In this exercise we search among 10 crystals of two elements for one whose minimum direct gap is 1.00 eV within 0.20 eV. Each candidate is calculated in turn with PBE+SOC in FLEUR. Before these calculations, the structures were relaxed with PBEsol, a different method. For each candidate we already know the mean atomic mass, as shown in the following table.

| candidate | structure | mean atomic mass (u) |
|---|---|---|
| Y2O3 | P-3m1 | 45 |
| CdS | zinc blende | 72 |
| LuF3 | P-3m1 | 58 |
| HfO2 | P4_2/mnm | 70 |
| CdTe | zinc blende | 120 |
| K2Se | antifluorite | 52 |
| TlBr | rock salt | 142 |
| PbTe | rock salt | 167 |
| CdSe | zinc blende | 96 |
| ZrO2 | fluorite | 41 |

For crystals of two elements, earlier results indicate that mean atomic mass and minimum direct gap mostly run against each other. A higher mean atomic mass tends to mean a smaller value of minimum direct gap, and we let this steer the search.

First we calculate ZrO2 and obtain a minimum direct gap of 3.85 eV. The value lies above the target, so the next candidate should have a higher mean atomic mass. We take CdSe, with 96 u, and obtain 0.48 eV. The value lies below the target, so the next candidate should have a lower mean atomic mass. We take CdS, with 72 u, and obtain 1.13 eV. So the answer is CdS, with 1.13 eV, found after three runs.